Sought: the pressure that brings the change in volume per atom of SiGe (P-6m2) to −0.6 %, within 0.1 %. Each run uses GFN1-xTB in tblite 0.8.0. Runs are restricted to 0.5, 1, 1.5 and 2 GPa, and the search is confined to these settings.

The search begins at 1.5 GPa, with a result of −1.8 %. The value is too low. One run gives no direction, so the next run is at 2 GPa, giving −2.3 %. The last two runs, joined by a straight line, point to about 0.30 GPa. At 0.5 GPa, the nearest available setting, the result is −0.6 %. This is within the tolerance. The search is complete after three runs.